Suppose we need a crystal with a volume per atom of 17.019 Å³, within 0.500 Å³, and we have 9 crystals that contain germanium to choose from. The volume per atom is calculated with PET-OMAD-S in UPET, one candidate at a time.

To guide the search, we use the mean atomic mass, which is already known for every candidate and is listed in the following table.

| candidate | structure | mean atomic mass (u) |
|---|---|---|
| Ge11Pb3 | R3m | 101 |
| PtGe | zinc blende | 134 |
| KNaAl2Ge2 | P4mm | 44 |
| SrCuAuGe2 | I-4m2 | 99 |
| Nb3Co3Si2GeSn | Pm | 70 |
| MgAl4GeN6 | Cm | 24 |
| Si5Ge3PbC3 | P3m1 | 50 |
| Sc4GeSnTe8 | C222 | 99 |
| TaSi2Ge2C | Cm | 66 |

A helpful pattern comes from earlier results for crystals that contain germanium: when the mean atomic mass is higher, the volume per atom is mostly larger too. We use this to decide where to look. The first candidate is Sc4GeSnTe8, and the calculation gives a volume per atom of 28.917 Å³. The result is too high. Following our rule, we turn to MgAl4GeN6, which has a lower mean atomic mass of 24 u, and obtain 10.908 Å³. From a linear estimate based on the last two results, the target lies at a mean atomic mass of about 49 u. Among those left, Si5Ge3PbC3 is nearest (50 u) and gives 16.602 Å³. Since this result falls within the tolerance, we have found the crystal that matches 17.019 Å³, after three runs.